**Pressure as a means to set the mean nearest-neighbour distance of MnS (NiAs type)**

At which pressure does the mean nearest-neighbour distance of MnS (NiAs type) reach 2.36 Å, within 0.01 Å? We answer this with PBE calculations in VASP 6.6.1. Calculations are available only at 0, 3, 6 and 9 GPa.

The first run, at 0 GPa, gives 2.53 Å. The current value is too high, and pressure usually brings the atoms closer together. The search therefore moves to 6 GPa, with 2.42 Å.

The linear estimate is about 9.3 GPa. Its nearest available setting, 9 GPa, returns 2.36 Å. This is within tolerance of the target, and no further runs are needed.